## Tuning the minimum direct gap of Cs2InBiBrCl5 (I4mm) by strain along [001] under uniaxial stress

Target: a minimum direct gap of 1.33 eV for Cs2InBiBrCl5 (I4mm), within 0.01 eV. Variable: strain along [001] under uniaxial stress. Method: PBE in ABINIT. The calculations can be done at -2.25, -1.5, -0.75 and 0 % and at no other setting.

Start at 0 %. Result: 1.42 eV. A value that is too high at an end setting leaves one direction open. The search takes that direction. -1.5 % gives 1.33 eV. The tolerance is met. The search stops here.